## Tuning the volume per atom of CdSnF6 (R-3) through the biaxial strain in the (0001) plane

The volume per atom of CdSnF6 (R-3) is to be brought to 17.62 Å³, within 0.05 Å³, by choosing the biaxial strain in the (0001) plane. Calculations use PBE in the unnamed plane-wave code. Only the settings 0, +1.5, +3 and +4.5 % are available for calculation.

Run 1 is at 0 % and gives 16.95 Å³.

The last result was too low. The relevant physical fact is that stretching a crystal usually gives it more volume. Accordingly, +3 % was chosen next. This run gave 17.64 Å³.

This is within the tolerance. The search is complete.